**Tuning the band gap of SrAgOF (P4/nmm) by pressure**

This section describes a search for the pressure that brings the band gap of SrAgOF (P4/nmm) to 0.507 eV, with a tolerance of 0.007 eV. All runs use revPBE in FLEUR. Relaxed structures from PBE served as input for the calculations reported here. The available settings are limited to 0, 2, 4 and 8 GPa, and no runs are possible at other values.

Starting at 8 GPa, the first result is 0.575 eV.

Because the first run was placed at the end of the available range and its value was too high, the search is restricted to the settings on one side. The next run uses 4 GPa, and 0.507 eV is obtained.

With this result inside the tolerance, the search is complete after two runs.